At what biaxial strain in the (001) plane does ZrCrN2 (P4/mmm) reach a volume per atom of 10.76 Å³, within 0.03 Å³? Calculations with PBEsol in VASP 6.6.1 can answer that, as follows. Runs can be set up at 0, +0.75, +1.5 and +2.25 %, but not at any setting other than these.

Starting at 0 %, the calculation gives 10.54 Å³. Here it helps to recall that stretching a crystal usually gives it more volume. The value is currently too low, so the next run uses +0.75 % and gives 10.67 Å³. A linear estimate based on the last two runs suggests +1.27 %. The closest setting is +1.5 %, and the calculation there gives 10.81 Å³. Between the neighbouring settings +0.75 % and +1.5 % the result passes through 10.76 Å³, but neither run lands within tolerance, so no setting qualifies. The nearest is +1.5 %, giving 10.81 Å³. A linear estimate between the two places the target near +1.23 %.